Which of 13 crystals with the zinc-blende structure has a density of 3.765 g/cm³, to within 0.200 g/cm³? We calculate the density with LDA in SIESTA, one candidate at a time. The candidates and their known mean atomic masses are as follows.

```
candidate  mean atomic mass (u)
AuBr                      138.4
AlAs                       51.0
BAs                        42.9
TiGe                       60.2
AlSb                       74.4
GeC                        42.3
YSe                        83.9
BiI                       167.9
MnSi                       41.5
TaGe                      126.8
GaAs                       72.3
InTe                      121.2
InAs                       94.9
```

In earlier results for crystals with the zinc-blende structure, candidates with a higher mean atomic mass have mostly had a higher density, which points the search in a useful direction. The search begins with YSe, which gives 4.529 g/cm³. The value exceeds the target, so we turn to a crystal with a lower mean atomic mass. For TiGe, at 60.2 u, the result is 4.292 g/cm³. To bring the value down, we pick BAs, whose mean atomic mass of 42.9 u is lower. This yields 5.249 g/cm³. This is a step in the wrong direction: BAs departs from the target despite the rule of thumb. So the mean atomic mass does not decide everything, and we carry on. To bring the value down, we pick MnSi, whose mean atomic mass of 41.5 u is lower. This yields 3.846 g/cm³. The search is therefore over: this crystal meets the requirement.